### Screening films that contain tin for a target surface energy

The question here is which of 13 films that contain tin has a surface energy of 0.44 J/m², within 0.05 J/m². The surface energy is calculated for one candidate at a time with r2SCAN in the unnamed plane-wave code. Each candidate's mean nearest-neighbour distance has been calculated before, and the table below summarizes these results.

```
candidate        crystal structure    film  mean nearest-neighbour distance (Å)
Ni3Sn(100)                    Pmmn   4.2 Å                                 2.49
SrSnS3(010)                   Pnma   3.9 Å                                 2.49
Zn2GeSnAs4(100)                I-4   5.7 Å                                 2.43
SnO2(0001)                  P3_221   8.4 Å                                 1.95
Cu2SnTe3(010)                 Imm2  12.9 Å                                 2.57
CoSn2(101)                  I4/mcm  10.2 Å                                 2.61
Sr2ZrSnO6(100)              P4/mbm   5.8 Å                                 2.08
YSn3(111)               Cu3Au type  13.4 Å                                 3.14
BeAg2SnSe4(100)                I-4   5.9 Å                                 2.37
CdSn4Se5(100)                 I4/m  18.6 Å                                 2.74
SnSiO4(100)                P-42_1m   9.1 Å                                 1.75
SnPbTeS(11-20)                 R3m   8.8 Å                                 2.74
Mg2SnO4(100)                  Pbam   5.2 Å                                 1.95
```

Since, among films that contain tin, the surface energy has mostly been lower where the mean nearest-neighbour distance is larger, the workflow takes this into account when choosing the next candidate. The search starts with Sr2ZrSnO6(100), and the calculation gives 1.15 J/m². Since the result lies above the target, a crystal with a larger mean nearest-neighbour distance is taken next: CoSn2(101), at 2.61 Å, which gives 0.78 J/m². Following a straight line through the previous two results, the target should lie at a mean nearest-neighbour distance near 3.10 Å. Of the crystals not yet calculated, YSn3(111) (3.14 Å) is closest, giving 0.44 J/m². The calculation for YSn3(111) gives 0.44 J/m², which meets the target. In total, three runs were needed.